Finding the biaxial strain in the (11-20) plane that gives NbAu2 (P6/mmm) a prescribed mean nearest-neighbour distance

Calculations with rev-vdW-DF2 in VASP are used to determine the biaxial strain in the (11-20) plane at which the mean nearest-neighbour distance of NbAu2 (P6/mmm) equals 2.6754 Å, within 0.0060 Å. The settings at which a calculation may be performed are restricted to -4.5, -3, -1.5 and 0 %.

The search is begun at 0 %, where 2.7135 Å is found. The next setting is fixed by the observation that stretching a crystal usually moves its atoms apart. As the present value is too high, the run is made at -1.5 %. It gives 2.6880 Å. As the previous step was correct in direction but short of the target, the next run is made at -3 %, giving 2.6599 Å. The target of 2.6754 Å cannot be met with the available settings. It falls between the results for the adjacent settings -3 % and -1.5 %, neither of which is close enough. The setting -1.5 % is the nearest, with 2.6880 Å. By straight-line interpolation, the target would be reached at about -2.2 %.

A summary of all runs is given in the following table, arranged in the order in which they were made.

```json
[
  {"strain (%)": 0, "mean nearest-neighbour distance (Å)": 2.7135},
  {"strain (%)": -1.5, "mean nearest-neighbour distance (Å)": 2.6880},
  {"strain (%)": -3, "mean nearest-neighbour distance (Å)": 2.6599}
]
```